Search over 12 crystals that contain arsenic for a Young's modulus of 69.1 GPa, within 2.0 GPa. Method: MACE-MPA-0+D3(BJ). Program: MACE 0.3.16. One candidate per run. The mean nearest-neighbour distance of each candidate is known from earlier calculations. The table lists them.

| candidate | structure | mean nearest-neighbour distance (Å) |
|---|---|---|
| In5Sb2As3 | R3m | 2.69 |
| Al2In3As5 | Cm | 2.53 |
| In6SbAs5 | P3m1 | 2.66 |
| Al3BiAs2 | Imm2 | 2.50 |
| Al4GaAs5 | I-4 | 2.45 |
| B6As5N | P31m | 1.88 |
| GaInAs2 | P3m1 | 2.51 |
| Ba2Ca2BiAsS | I4mm | 2.96 |
| ZnSnAsP | I2_12_12_1 | 2.44 |
| CaMg2As2 | P-3m1 | 2.71 |
| GaIn7As2P6 | Pm | 2.52 |
| Ga5InAs5P | Cm | 2.45 |

For crystals that contain arsenic, earlier results indicate that the Young's modulus is mostly lower where the mean nearest-neighbour distance is larger. The search uses this to decide which candidate to try. First candidate: B6As5N, with 211.5 GPa. The result is above the target. In5Sb2As3 has a larger mean nearest-neighbour distance (2.69 Å) and is tried next. It gives 46.0 GPa. Linear estimate: a mean nearest-neighbour distance of about 2.58 Å. Nearest remaining candidate: Al2In3As5, with 2.53 Å. Result: 66.0 GPa. A linear estimate from the last two results gives a mean nearest-neighbour distance of about 2.51 Å. The nearest candidate left is GaInAs2 (2.51 Å). Result: 64.9 GPa. The rule of thumb fails for GaInAs2. Its result lies further from the target. Other things than the mean nearest-neighbour distance matter too. Search continues. To raise the result, we choose a smaller mean nearest-neighbour distance. The candidate Al3BiAs2 (2.50 Å) gives 70.4 GPa. This is the one that was looked for, with the target of 69.1 GPa met.